Search among films with (111) faces for a target work function

Among 15 films with (111) faces, one with a work function of 5.14 eV, within 0.06 eV, was sought. Each candidate was calculated in turn with PBE in Quantum ESPRESSO 7.5. The mean nearest-neighbour distance of each candidate was known from earlier calculations and is listed below.

```
candidate    crystal structure                     film  mean nearest-neighbour distance (Å)
Pt(111)                    fcc                   11.5 Å                                2.794
Ru(111)                    fcc                    4.4 Å                                2.536
LaIn3(111)          Cu3Au type                   11.1 Å                                3.324
FeSi2(111)            fluorite                   12.4 Å                                2.298
Ti2In5(111)                  –   8 Å, Ti at the surface                                2.984
Ti(111)                    fcc                   19.0 Å                                2.839
FeNi3(111)          Cu3Au type                    6.1 Å                                2.472
AuMo6(111)                   –  13 Å, Au at the surface                                2.668
InMo6(111)                   –  13 Å, In at the surface                                2.669
In2Au(111)        antifluorite                   15.5 Å                                2.888
CoSi2(111)            fluorite                    9.3 Å                                2.306
VAg3(111)           Cu3Au type                    4.8 Å                                2.798
NbIr3(111)          Cu3Au type                    4.5 Å                                2.613
Cu3Pd(111)          Cu3Au type                    4.3 Å                                2.580
Zr3Al(111)          Cu3Au type                    5.1 Å                                2.931
```

For films with (111) faces, earlier results indicated that the work function is mostly smaller where the mean nearest-neighbour distance is larger. This was used to pick candidates.

The first calculation, for AuMo6(111), gave a work function of 4.71 eV. Being too low, this pointed to a crystal with a smaller mean nearest-neighbour distance. The choice was Ru(111), with 2.536 Å, and it gave 5.02 eV. A linear estimate from the last two results placed the target near a mean nearest-neighbour distance of 2.485 Å. The closest remaining candidate was FeNi3(111), at 2.472 Å, which gave 5.02 eV. Since the value was too low, CoSi2(111) was calculated next, as its mean nearest-neighbour distance of 2.306 Å was smaller. The result was 5.16 eV. The value was within the tolerance, so this crystal was taken as the result of the search.